Goal: among 15 crystals that contain bismuth, one with a minimum direct gap of 0.79 eV, within 0.10 eV. The minimum direct gap is calculated per candidate with r2SCAN+rVV10 in VASP. All structures had been relaxed beforehand with PBE+D3(BJ). For guidance we use the mean atomic mass, which is known for all candidates:

| candidate | structure | mean atomic mass (u) |
|---|---|---|
| Bi2Se2S | R-3m | 121.6 |
| BiSbTe3 | Pmc2_1 | 142.7 |
| CdBiClO2 | P2_1/m | 77.8 |
| Y2Bi2Te3Se3 | Cm | 121.5 |
| BiSbBr6 | R3 | 101.3 |
| Bi4Te3S3 | Cm | 131.5 |
| Bi2Sb2Te3Se3 | Pm | 128.1 |
| Bi2Se3 | Pnma | 131.0 |
| BiSb3Te4Se2 | R3m | 124.3 |
| Bi2TeSe2 | R-3m | 140.7 |
| Bi2Sb2Te5Se | Cm | 137.8 |
| BiF5 | I4/m | 50.7 |
| NbBiC2 | R3m | 81.5 |
| Hg3Bi2S2Cl8 | C2/m | 91.2 |
| NbBiSe2S2 | Pm | 87.3 |

The search is guided by earlier results for crystals that contain bismuth: where the mean atomic mass is higher, the minimum direct gap is mostly smaller.

First we calculate Y2Bi2Te3Se3: the minimum direct gap is 1.14 eV. The value is too high. Bi2Se3, with a higher mean atomic mass of 131.0 u, comes next and gives 1.15 eV. The result for Bi2Se3 moved away from the target, against the rule of thumb. The mean atomic mass is therefore not all that counts, and the search goes on. Since the value is above the target, the next choice is Bi2TeSe2, whose mean atomic mass is higher at 140.7 u. The result is 0.78 eV. This crystal meets the target of 0.79 eV, and the search stops here.